The runs below seek the biaxial strain in the (0001) plane at which Ga8As7P (P3m1) has a maximum zone-centre phonon frequency without LO shift of 372 cm⁻¹, within 1 cm⁻¹. All of them were carried out with PET-MAD-S 1.6+D3(BJ) in UPET 0.3.1. Because runs are possible only at -2.4, -1.6, -0.8 and 0 %, any setting outside this list lies beyond what the data set can address.

The search begins at 0 %, where the result is 361 cm⁻¹. The search began at one end of the settings, where the result turned out too low. Only one direction was left open after that, and the following run, at -1.6 %, gave 368 cm⁻¹. A straight line through the last two runs reaches the target at about -2.51 %. The nearest available setting is -2.4 %, and the run there gives 372 cm⁻¹. With this the search was complete, since the result is within the tolerance.

Each run mentioned in this section appears in the table below, arranged in the order of execution.

```
strain (%)  max. phonon at Γ, no LO shift (cm⁻¹)
0                                            361
-1.6                                         368
-2.4                                         372
```